The thickness of a film with (11-20) faces giving an electron affinity of 3.972 eV ± 0.020 eV for Cd2Hg2Te3Se (R3m) is sought. Runs are made with PBE+D3(BJ) in CP2K. Prior to these calculations, all structures had been relaxed with r2SCAN. No settings other than 4.6, 6.9, 9.3 and 11.6 Å can be run.

Run 1, at 9.3 Å: 4.045 eV. Result too high. A second setting, 4.6 Å, is tested to fix the direction. It gives 3.493 eV.

Bracketed by 4.6 Å and 9.3 Å, the target is next sought at 6.9 Å: 3.985 eV. This falls within the tolerance, so no further settings were tried.